### Screening crystals that contain germanium by mean nearest-neighbour distance

Task: pick out, from 14 crystals that contain germanium, one with a mean nearest-neighbour distance of 2.4516 Å (within 0.0100 Å). The mean nearest-neighbour distance comes from LAK runs in VASP, one crystal per run.

The known values of mean atomic mass for the candidates are as follows.

| candidate | structure | mean atomic mass (u) |
|---|---|---|
| SiGe2Pb | I-42d | 95.1 |
| NbWSi3Ge | Cm | 72.3 |
| GeSb2Se4 | I-4m2 | 90.3 |
| TaV2MoGe2 | P4mm | 87.3 |
| SiGe5 | Imm2 | 65.2 |
| NiIrGe2 | Pmc2_1 | 99.0 |
| Li2AuGe | F-43m | 70.9 |
| Si4GeSn | P3m1 | 50.6 |
| Si7Ge8Sn | P-4m2 | 56.0 |
| Ge5C | P3m1 | 62.5 |
| TaGe | P2_13 | 126.8 |
| Ni5GeAs | P4/mmm | 63.0 |
| SiGe | P-3m1 | 50.4 |
| ScRuGe | P-62m | 72.9 |

For crystals that contain germanium, earlier results link mean atomic mass and mean nearest-neighbour distance. Where the mean atomic mass is higher, the mean nearest-neighbour distance is mostly larger too. That steers the search.

1. Our first choice is NbWSi3Ge. The calculation gives 2.6473 Å.
2. Too high. The next candidate should have a lower mean atomic mass. We take Si4GeSn (50.6 u), which gives 2.4324 Å.
3. The value falls short. We choose Si7Ge8Sn next, since its mean atomic mass, 56.0 u, is higher. It gives 2.4537 Å.

So this crystal is the one sought. We stop here.